## Searching crystals of two elements for a crystal with a given basal-plane thermal expansion coefficient at 300 K

Among 12 crystals of two elements, we look for a basal-plane thermal expansion coefficient at 300 K of 24.39 ×10⁻⁶/K within 0.70 ×10⁻⁶/K, running PBEsol calculations in VASP 6.6.1 for one candidate at a time. The following table collects the shear modulus of the candidates from earlier calculations.

\begin{tabular}{lrr}
\hline
candidate & structure & shear modulus (GPa) \\
\hline
MoGe2 & I4/mmm & 141.72 \\
NiCu3 & P-6m2 & 66.25 \\
Li3Al2 & R-3m & 36.16 \\
AlAg & I4\_1/amd & 13.79 \\
Al3Ag & I4/mmm & 25.79 \\
LiMg & WC type & 9.20 \\
YB2 & P6/mmm & 161.04 \\
NbMo3 & P4/mmm & 111.74 \\
RhBi & NiAs type & 48.00 \\
CuW & P4/nmm & 69.97 \\
AlRh & NiAs type & 75.10 \\
SiGe & R-3m & 56.65 \\
\hline
\end{tabular}

The search relies on earlier results for crystals of two elements, in which a higher shear modulus mostly comes with a smaller basal-plane thermal expansion coefficient at 300 K.

We start with AlRh, which gives 13.21 ×10⁻⁶/K. To bring the value up, we take LiMg, a crystal with a lower shear modulus of 9.20 GPa. The result is 24.24 ×10⁻⁶/K. This crystal meets the criterion, and the search closes.